In this section I look for the strain along [001] under uniaxial stress that brings the density of SrZrO3 (I4/mcm) to 5.380 g/cm³, within 0.005 g/cm³, with calculations done in LAMMPS 22 Jul 2025 at the rigid-ion Morse level. Only the settings -1.6, -0.8, 0, +0.8 and +1.6 % were available for the runs.

A first run was made at 0 % and gave 5.335 g/cm³. Physics gives a clear hint here: stretching a crystal usually lowers its density. With the value too low, the next setting to try was -0.8 %, and it produced 5.359 g/cm³.

According to a straight line through the last two points, the target lies at about -1.50 %. The nearest setting that can be used is -1.6 %, which gives 5.382 g/cm³. This is close enough to the target of 5.380 g/cm³, so the search ended after three runs.